The aim is to find which of 13 films with (100) faces has an electron affinity of 2.830 eV, to within 0.100 eV. The electron affinity is calculated for one candidate at a time with HSE06@PBE in GPAW 26.7.0. The crystal structures were relaxed beforehand with PBE, a different method from the one used for the values here. The candidates and their band gap, as obtained in earlier calculations, are tabulated below.

| candidate | crystal structure | film | band gap (eV) |
|---|---|---|---|
| LiBeP(100) | P4/nmm | 3.6 Å | 2.496 |
| HfSiO4(100) | I-4m2 | 7.5 Å | 4.900 |
| BaClF(100) | P4/nmm | 8.9 Å | 6.377 |
| Li3PS4(100) | I-42m | 11.2 Å | 3.290 |
| HfO2(100) | P4_2/nmc | 9.0 Å | 4.760 |
| Al4GaP5(100) | I-4 | 13.1 Å | 1.494 |
| AlGa2Sb3(100) | Imm2 | 6.6 Å | 0.639 |
| Cd2HgTe3(100) | I-4m2 | 9.4 Å | 1.645 |
| Al2Ga3As5(100) | Imm2 | 4.1 Å | 2.380 |
| Ag2IBr(100) | P4/nmm | 8.6 Å | 2.428 |
| HfGeO4(100) | Cmmm | 9.9 Å | 2.207 |
| NaLiC2(100) | Imm2 | 4.1 Å | 4.852 |
| GaIn2N3(100) | Cmc2_1 | 10.4 Å | 1.280 |

Earlier results for films with (100) faces show that those with a larger band gap mostly have a smaller electron affinity, and this guides the choice of candidates. A first calculation, for Ag2IBr(100), returns 4.074 eV. The result lies above the target. The next choice, Li3PS4(100), has a larger band gap of 3.290 eV and gives 3.231 eV. Since the result is above the target, HfO2(100) is chosen next for its larger band gap of 4.760 eV. Its result is 1.488 eV. On the basis of the search rule and the values obtained, the required band gap lies between 3.290 eV and 4.760 eV. None of the candidates not yet calculated has a band gap in this interval, and the search therefore stops here. The nearest value obtained was 3.231 eV, for Li3PS4(100).